# Band gap of crystals of space group Cm: selection of a candidate

Among 13 crystals of space group Cm, one with a band gap of 3.359 eV within 0.100 eV is sought. Each candidate is calculated separately using HSE06@PBE in GPAW 26.7.0. Structural relaxation had been carried out beforehand with PBEsol.

For all candidates the mean atomic mass is known in advance. The values are:

\begin{tabular}{lr}
\hline
candidate & mean atomic mass (u) \\
\hline
Sn2Pb4Te3Se3 & 140 \\
YGaN2 & 47 \\
Al5In2Sb4AsP2 & 71 \\
Mg2CdHgTe4 & 109 \\
B4PN3 & 15 \\
AlIn4SbAs5P & 84 \\
InPN2O & 38 \\
Cd6Te2Se3S & 100 \\
AlGa2In2As4P & 73 \\
Ge3Sn3Te3Se2S & 96 \\
AlGaIn2AsP3 & 62 \\
GeB12C2 & 15 \\
BePb4SeS4 & 105 \\
\hline
\end{tabular}

Among crystals of space group Cm, a higher mean atomic mass has mostly gone together with a smaller band gap in earlier results, and the choice was made accordingly.

Ge3Sn3Te3Se2S is calculated first. Its band gap is 0.285 eV. The value is below the target, and GeB12C2, with a lower mean atomic mass of 15 u, is tried next. It gives 3.306 eV. GeB12C2 gives 3.306 eV and meets the target after two runs.